Crystals of three elements with a given minimum direct gap

The minimum direct gap of 14 crystals of three elements is calculated one by one with r2SCAN+rVV10 in VASP 6.6.1 until one comes to 0.98 eV within 0.20 eV. All crystal structures are those relaxed with PBEsol before the present runs.

Each candidate with its known mean atomic mass:

```
candidate	mean atomic mass (u)
Si4SnC5 (I-4m2)	29.1
MgCd3Te4 (Cm)	109.0
Si2CO6 (C222)	18.2
ZrSi3O8 (C2)	25.3
HfTiO4 (R-3m)	48.4
KInS2 (R-3m)	54.5
Al3Ga2N5 (R3m)	29.0
HfGeO4 (P-4m2)	52.5
MgTiO3 (R-3)	24.0
IClO (R-3)	59.4
SiGeO4 (P2_12_12)	27.5
NaReO4 (I4_1/a)	45.5
Cu2IBr (R3m)	83.5
ScNbO4 (P-4m2)	33.6
```

In earlier results for crystals of three elements, those whose mean atomic mass is higher mostly have a smaller minimum direct gap. The selection follows this rule, restricted to crystals of three elements. Si4SnC5 comes first and gives 1.54 eV. This is too high, so a crystal with a higher mean atomic mass is next: ScNbO4, with 33.6 u. It gives 2.61 eV. ScNbO4 goes against the expected trend and lands further from the target. The mean atomic mass alone does not decide, and the search goes on. The next candidate, KInS2, has a higher mean atomic mass of 54.5 u and gives 2.75 eV. With KInS2, the result moved the wrong way despite its mean atomic mass. Other factors play a part, and the search goes on. The next candidate, Cu2IBr, has a higher mean atomic mass of 83.5 u and gives 1.01 eV. The search stops here, since this crystal meets the target. Total: four runs.